Finding a match in lattice thermal conductivity at 300 K among crystals that contain indium

The goal is to find, among 8 crystals that contain indium, a crystal whose lattice thermal conductivity at 300 K is 8.0 W/(m K) to within 0.5 W/(m K). The lattice thermal conductivity at 300 K was computed with PBEsol in the unnamed code, candidate by candidate. The table below lists the transverse speed of sound of each candidate, as known from earlier calculations.

| candidate | structure | transverse speed of sound (km/s) |
|---|---|---|
| In6SbAs3P2 | P3m1 | 2.2 |
| In5AsP4 | Imm2 | 2.5 |
| In6Sb2AsP3 | P3m1 | 2.1 |
| In2CuAsSe2 | I-4m2 | 2.0 |
| InAgHg2Te4 | I-42m | 1.4 |
| AlGa2InSb4 | P3m1 | 2.2 |
| Ga2InSbAs2 | P3m1 | 2.3 |
| Al3In2As2P3 | R3m | 3.0 |

Looking at earlier results for crystals that contain indium, those with a higher transverse speed of sound tend to have a higher lattice thermal conductivity at 300 K. I used that to pick candidates. I started with AlGa2InSb4, which gives 11.6 W/(m K). That's above the target. Next is In6Sb2AsP3, whose transverse speed of sound is lower at 2.1 km/s, and it gives 8.3 W/(m K). This one meets the target of 8.0 W/(m K), so the search ends here after two runs.